The density of states near the Fermi level of MnNiSb (half-Heusler) depends on the thickness of a film with (110) faces. We look for the setting that gives 0.405 states/eV per atom, within 0.010 states/eV per atom. Each run uses PBEsol in Quantum ESPRESSO. The runs exist for 4.1, 6.2, 8.2 and 10.3 Å, and for no other settings.

The first run, at 4.1 Å, gives 0.647 states/eV per atom.

The first run used a setting at one end of the range and gave a value that is too high. Only settings on one side remain. The next run therefore uses 6.2 Å, which gives 0.399 states/eV per atom. That is close enough to 0.405 states/eV per atom, and we stop here after two runs.